## Searching crystals that contain rhodium for a target transverse speed of sound

Using PET-OMat-S in UPET 0.3.1, we look through 9 crystals that contain rhodium one by one for a transverse speed of sound of 3.343 km/s, within 0.070 km/s.

For every candidate, the mean atomic mass is known in advance and is listed below.

| candidate | structure | mean atomic mass (u) |
|---|---|---|
| AgRhIr2 | P3m1 | 149 |
| RhIrWMo | Pmmm | 144 |
| Rh4PbAs | R-3m | 116 |
| Al3NiRhRu | P4mm | 57 |
| NiPtRh2 | P3m1 | 115 |
| TiCo3Rh3Mo | P4mm | 79 |
| Co7Rh | Fmmm | 64 |
| ScFeRh | Imma | 68 |
| FeRhBiAs | P3m1 | 111 |

For crystals that contain rhodium, previous results suggest that the transverse speed of sound is usually lower when the mean atomic mass is higher. This steers the search. For Al3NiRhRu, the first candidate, the calculated transverse speed of sound is 3.741 km/s. Too high, then, so we look for a higher mean atomic mass and pick TiCo3Rh3Mo (79 u). The result is 3.540 km/s. From a straight line through the last two results, the mean atomic mass we want is about 101 u. The nearest remaining candidate is FeRhBiAs (111 u), giving 1.732 km/s. The search has ended without a match. Going by the results so far and the rule that guided the search, the crystal we are after should have a mean atomic mass between 79 u and 111 u, but none of the untried candidates falls in that range. The nearest result was for TiCo3Rh3Mo, at 3.540 km/s.